# Matching a set maximum zone-centre phonon frequency without LO shift within a group of crystals of space group P-6m2

A maximum zone-centre phonon frequency without LO shift of 543 cm⁻¹, within 20 cm⁻¹, is sought among 11 crystals of space group P-6m2. Candidates are calculated one after another with MACE-MPA-0 in MACE.

The table lists the candidates with their mean nearest-neighbour distance. The values come from earlier calculations.

```
candidate   mean nearest-neighbour distance (Å)
La2YAlO6                                 2.1269
Ni3Au3Sn2                                2.7402
ScHf4AlN2                                2.4493
Ga2CuAuO4                                1.9837
Th2Au3Pt                                 2.9155
Na2NbAgO4                                2.0777
BaLaZn2Ge2                               2.8221
HfTaC2                                   2.1665
MnCoSeS                                  2.4787
Rb3K3Bi2                                 3.7190
TiAl6Co                                  2.4979
```

In crystals of space group P-6m2, the mean nearest-neighbour distance and the maximum zone-centre phonon frequency without LO shift mostly move in opposite directions, as earlier results show. Those with a larger mean nearest-neighbour distance thus tend to have a lower maximum zone-centre phonon frequency without LO shift. This guided the search.

First, MnCoSeS is tried. It gives a maximum zone-centre phonon frequency without LO shift of 200 cm⁻¹. This lies below the target. A smaller mean nearest-neighbour distance is needed. Ga2CuAuO4 has 1.9837 Å and gives 638 cm⁻¹. A straight line through the two latest results points to a mean nearest-neighbour distance near 2.0911 Å. Na2NbAgO4 has a mean nearest-neighbour distance of 2.0777 Å, the closest among those left. The result is 762 cm⁻¹. For Na2NbAgO4, the value went the wrong way. So the mean nearest-neighbour distance alone does not decide the result. The search goes on. Since the value is too high, we pick ScHf4AlN2, whose mean nearest-neighbour distance is larger at 2.4493 Å. The calculation gives 420 cm⁻¹. The last two results define a straight line. It reaches the target near a mean nearest-neighbour distance of 2.3157 Å. HfTaC2, with 2.1665 Å, is closest. It yields 540 cm⁻¹. This crystal is the one sought. The search needed five runs in total.